We want the strain along [100] under uniaxial stress at which GaTlTeSe (Fmmm) has a volume per atom of 30.62 Å³, within 0.03 Å³. To find it, runs are made with PET-OMat-S in UPET. A run may be requested at -2, -1, 0, +1 and +2 %, but not at any other setting.

At 0 %, the starting point, the result is 30.32 Å³. So far the result is too low. Given that stretching a crystal usually gives it more volume, the setting on the side indicated is +2 %, and it yields 30.64 Å³. The result falls within the tolerance, so no further runs are needed. In all, two runs were made. To reach 30.62 Å³ exactly, interpolation between the runs suggests a setting of about +1.88 %.